This protocol describes a search through 12 films with (110) faces that contain lead for a surface energy of 0.48 J/m², within 0.02 J/m². The candidates are calculated one by one with the unnamed plane-wave code at the PBEsol level. We begin from values obtained in earlier calculations. The mean nearest-neighbour distance of each candidate is shown below.

| candidate | crystal structure | film | mean nearest-neighbour distance (Å) |
|---|---|---|---|
| NaAuPb(110) | Fmmm | 9.8 Å | 2.88 |
| SnPbO3(110) | Cmcm | 12.4 Å | 2.10 |
| Pb2SeS(110) | P2/m | 11.0 Å | 2.79 |
| PbS(110) | rock salt | 10.4 Å | 2.83 |
| PbSe(110) | rock salt | 17.5 Å | 2.91 |
| CdPb4Te5(110) | I4/m | 21.2 Å | 3.02 |
| Pb7Se2S5(110) | C2/m | 8.2 Å | 2.73 |
| Pb5Te4Se(110) | I4/mmm | 9.6 Å | 3.09 |
| Ti3Pb2O8(110) | C2/m | 5.3 Å | 1.92 |
| SnPb4Se5(110) | I4/mmm | 9.1 Å | 2.94 |
| Pb2TeSe(110) | Pmc2_1 | 9.6 Å | 2.97 |
| Pb4TeSe2S(110) | P4mm | 6.1 Å | 2.79 |

Earlier results for films with (110) faces that contain lead show that those with a larger mean nearest-neighbour distance mostly have a lower surface energy. This guides the choice of the next candidate. We start with Ti3Pb2O8(110) and obtain a surface energy of 0.64 J/m². The result is above the target. We therefore choose a candidate with a larger mean nearest-neighbour distance, namely SnPbO3(110) (2.10 Å), and obtain 0.87 J/m². SnPbO3(110) does not follow the rule of thumb: its result lies further from the target. This shows that the mean nearest-neighbour distance is not all that matters. The search continues. Since we are above the target, we move to a larger mean nearest-neighbour distance. Pb2SeS(110), at 2.79 Å, gives 0.47 J/m². That meets the target of 0.48 J/m², so the search stops with this crystal.